Candidates are 8 crystals of space group I4/mmm that contain rhodium. Want basal-plane Drude plasma energy at 8.32 eV, within 0.10 eV. PBEsol in the unnamed code, one at a time.

Fermi velocity of the candidates, from earlier calculations:

```
candidate	mean Fermi velocity (×10⁵ m/s)
Ta2CuRh	4.555
Pt2Rh	3.707
Cu2PtRh	2.542
PtRh3	4.114
NiAgRh2	2.950
PtRhRu2	4.952
CuRh2	3.247
PtRhIr2	4.509
```

Earlier results on crystals of space group I4/mmm that contain rhodium: Fermi velocity and basal-plane Drude plasma energy mostly rise together. A higher Fermi velocity usually means a higher basal-plane Drude plasma energy. This guides which candidate to try.

CuRh2 first. Result: 6.31 eV.

This is below the target, so a crystal with a higher Fermi velocity is next: PtRhIr2, with 4.509 ×10⁵ m/s. It gives 8.73 eV.

Linear estimate for Fermi velocity: 4.295 ×10⁵ m/s. PtRh3 is closest among those left, with 4.114 ×10⁵ m/s. Value 9.14 eV.

PtRh3 breaks the trend. Cannot rely on Fermi velocity alone. Search goes on. Over target, so lower Fermi velocity next. Candidate Pt2Rh, Fermi velocity 3.707 ×10⁵ m/s. Result: 8.34 eV.

This is the crystal we were looking for. The search ends.